# Screening elemental crystals by elastic constant C44

Among 12 elemental crystals, we want one whose elastic constant C44 is 211.78 GPa, within 3.00 GPa. The elastic constant C44 is calculated for each candidate in turn, with PET-MAD-S 1.6 in UPET.

We already have the mean nearest-neighbour distance of every candidate from earlier calculations. The table sums it up.

| candidate | structure | mean nearest-neighbour distance (Å) |
|---|---|---|
| Th | fcc | 3.5146 |
| Ag | P6_3/mmc | 2.9085 |
| Pd | P6_3/mmc | 2.7578 |
| Al | I4/mmm | 2.8237 |
| K | bcc | 4.6094 |
| Y | fcc | 3.6108 |
| Sn | P6_3/mmc | 2.8459 |
| Hf | fcc | 3.1677 |
| Ir | hcp | 2.7252 |
| Ti | fcc | 2.9270 |
| Sb | Pm-3m | 3.0817 |
| Ru | fcc | 2.6787 |

The choice is guided by earlier results for elemental crystals, where a larger mean nearest-neighbour distance usually came with a lower elastic constant C44.

The first candidate is Ir, and its elastic constant C44 comes out at 99.82 GPa. Below target, so on to Ru, where the mean nearest-neighbour distance is smaller (2.6787 Å). It gives 210.68 GPa. This crystal fits the requirement, which wraps up the search after two runs.